Searching among crystals of 5 elements for a chosen band gap

This search covers 10 crystals of 5 elements. The aim is a band gap of 2.517 eV, within 0.100 eV, calculated with WC in Quantum ESPRESSO 7.5, one crystal after another. We take structures that were relaxed beforehand with PBEsol, not with the method of these calculations.

The mean atomic mass is already known for every candidate:

```json
[
  {"candidate": "ZnHg3TeSe2S", "structure": "Pm", "mean atomic mass (u)": 123.1},
  {"candidate": "Ca2MgZnI2N2", "structure": "Cmm2", "mean atomic mass (u)": 56.5},
  {"candidate": "HfTiSnPbO6", "structure": "F-43m", "mean atomic mass (u)": 64.8},
  {"candidate": "ZrTaNbMo3C6", "structure": "Pm", "mean atomic mass (u)": 60.4},
  {"candidate": "LaScAl4Bi2O12", "structure": "P-42m", "mean atomic mass (u)": 45.1},
  {"candidate": "Na2AlH4ClO4", "structure": "P4/nmm", "mean atomic mass (u)": 14.7},
  {"candidate": "Y4TaNb2SbO16", "structure": "C2", "mean atomic mass (u)": 45.8},
  {"candidate": "SrTiSnPbO6", "structure": "P4mm", "mean atomic mass (u)": 55.7},
  {"candidate": "HfNbSnPbO6", "structure": "F-43m", "mean atomic mass (u)": 69.3},
  {"candidate": "ZrHfTiPb3O9", "structure": "P3m1", "mean atomic mass (u)": 72.2}
]
```

Among crystals of 5 elements, a higher mean atomic mass mostly goes with a smaller band gap, according to earlier results. The search uses this to pick candidates. We start with HfNbSnPbO6 and get 0.000 eV. That is too low, so we move to a crystal with a lower mean atomic mass: Na2AlH4ClO4, at 14.7 u. It gives 4.525 eV. The linear estimate from the last two results points to a mean atomic mass near 38.9 u. The closest remaining candidate is LaScAl4Bi2O12, at 45.1 u. Result: 2.541 eV. This crystal fits 2.517 eV, so the search closes after three runs.